Finding the pressure that gives CuScO2 (R-3m) a chosen density

For CuScO2 (R-3m), we search for the pressure that brings the density to 4.78 g/cm³, allowing a deviation of 0.01 g/cm³. All runs use PBEsol in VASP. Only the following settings are available for runs: 0, 2.5, 5 and 7.5 GPa.

Starting at 0 GPa, we find 4.63 g/cm³. The value so far is too low. Since pressure raises the density, the next setting should be 2.5 GPa. The run at 2.5 GPa gives 4.71 g/cm³. From a straight line through the last two points we estimate 4.7 GPa. The closest setting available is 5 GPa, giving 4.78 g/cm³. Since this is within the tolerance, the search is finished after three runs.